Screening crystals that contain indium for a wanted transverse speed of sound

Goal: among 12 crystals that contain indium, find one whose transverse speed of sound is 1.892 km/s, allowing 0.090 km/s either way. We run r2SCAN in VASP for one candidate at a time. For each candidate the mean atomic mass is already available:

```
candidate             mean atomic mass (u)
InCuSe2 (I-42d)                       84.1
GaIn3H12 (R-3m)                       26.6
Sc4InN5 (Immm)                        36.5
Sc3InN (Pm-3m)                        52.7
AlIn2P3 (P3m1)                        58.3
Nb2GaInO8 (P2)                        41.5
In4GeSb2Te (I-42m)                   112.9
In2CdS4 (I-4)                         67.2
AlGaInAs3 (P3m1)                      72.7
Ga2InN3 (P3m1)                        49.4
GaInN2 (P3m1)                         53.1
AlGaIn2Sb2As2 (Pmm2)                  90.0
```

The choice is guided by a trend seen in earlier results for crystals that contain indium: the ones with a higher mean atomic mass mostly have a lower transverse speed of sound.

1. The first candidate, Ga2InN3, gives 3.585 km/s.
2. The result is above the target, so we move to a higher mean atomic mass and try InCuSe2, at 84.1 u. It gives 2.018 km/s.
3. A straight line through the last two results puts the target at a mean atomic mass of about 86.9 u. Of the candidates left, AlGaIn2Sb2As2 comes nearest (90.0 u), and it gives 2.429 km/s.
4. For AlGaIn2Sb2As2, the value went the wrong way despite the rule of thumb. Clearly the mean atomic mass does not tell the whole story, but we keep going. To bring the value down, we choose a crystal with a higher mean atomic mass, namely In4GeSb2Te (112.9 u). The result is 1.975 km/s.

This is close enough to the target of 1.892 km/s, so the search ends with this crystal after four runs.